Calculations with HSE06 in VASP 6.6.1 are performed on one candidate at a time to find which of 11 crystals that contain germanium has a minimum direct gap of 4.5 eV, within 0.1 eV. Prior to these calculations, the structures were relaxed with r2SCAN. Each candidate's mean atomic mass, already known, is given in the table below.

```
candidate          mean atomic mass (u)
Ge4TeS3 (R-3m)                     64.3
MgCdGe2O4 (P4mm)                   43.2
Cd2Ag4GeSnS8 (Pm)                  69.0
TiSi2GeO8 (Immm)                   25.4
Be2GeSnSb4 (I-4)                   87.1
ZnGeN2 (R3m)                       41.5
ZrSi3Ge2N8 (Cc)                    30.9
SiGe (R-3m)                        50.4
Si4Ge11Sn (Pm)                     64.4
MgGeN2 (R-3m)                      31.2
MgGeSnS3 (P3m1)                    52.0
```

Among crystals that contain germanium, a higher mean atomic mass has been found in earlier results to go mostly with a smaller minimum direct gap, and the selection was guided accordingly.

The first crystal examined is SiGe, and its minimum direct gap is 1.2 eV. To raise the result, a crystal with a lower mean atomic mass is selected: ZrSi3Ge2N8 (30.9 u). Its calculation yields 4.4 eV. This crystal is therefore the one that was sought, and the search was concluded after two runs.